### Which of the crystals of three elements has the density I am after

Goal: among 9 crystals of three elements, one with a density of 2.898 g/cm³, within 0.300 g/cm³. I run MACE-MPA-0 in MACE on the candidates one after the other. I list the known mean atomic mass of every candidate here:

| candidate | structure | mean atomic mass (u) |
|---|---|---|
| Mg4SiSn | P4/mmm | 40.7 |
| Al4As3P | I-42m | 45.5 |
| Ca3PbO | Pm-3m | 68.7 |
| Ta2SiGe | Pmmm | 115.7 |
| Cr3Fe3Ge2 | P-6m2 | 58.6 |
| Ga2Ni3Sb2 | C2/m | 79.9 |
| AlGaS3 | Cm | 38.6 |
| Si4SnC5 | I-4m2 | 29.1 |
| NiIrRu2 | I4/mmm | 113.3 |

Earlier results for crystals of three elements show that those with a higher mean atomic mass mostly have a higher density. I use this to choose the next candidate.

First run: Ta2SiGe, with a density of 11.754 g/cm³.

That is too high, so next is a crystal with a lower mean atomic mass: Mg4SiSn, at 40.7 u. It gives 2.854 g/cm³.

Good enough: this crystal meets the target, and it took two runs.